This report tracks a search among 14 crystals that contain yttrium for a band gap of 0.970 eV within 0.200 eV, using LDA in SIESTA 5.4.2, one candidate per run.

For each candidate, the mean nearest-neighbour distance from earlier calculations is listed below.

| candidate | mean nearest-neighbour distance (Å) |
|---|---|
| YPt5 (P6/mmm) | 2.70 |
| YScN2 (C2) | 2.26 |
| YSb (rock salt) | 3.03 |
| YTaO4 (C2/c) | 1.95 |
| Y3Au2 (P4/mbm) | 2.99 |
| Y2C2IBr (Cm) | 2.20 |
| Y3Ga2In3N8 (Cm) | 2.24 |
| YScInN3 (P3m1) | 2.29 |
| YN (rock salt) | 2.41 |
| Ba2YTaF12 (C222) | 2.11 |
| YSc2In2N5 (R-3m) | 2.28 |
| YScIn2N4 (Pmm2) | 2.28 |
| Y2BrNF2 (P-6m2) | 2.35 |
| YSc2AlN4 (C2/m) | 2.18 |

Earlier results show that for crystals that contain yttrium the mean nearest-neighbour distance and the band gap mostly move in opposite directions: a larger mean nearest-neighbour distance, a smaller band gap. The choice follows this rule.

Starting with YTaO4, we obtain a band gap of 3.927 eV. Since the value is too high, we pick YN, whose mean nearest-neighbour distance is larger at 2.41 Å. The result is 0.000 eV. Linear estimate from the last two results: mean nearest-neighbour distance about 2.30 Å. Nearest remaining: YScInN3, with 2.29 Å, giving 1.068 eV. This crystal is therefore the one looked for. Search complete after three runs.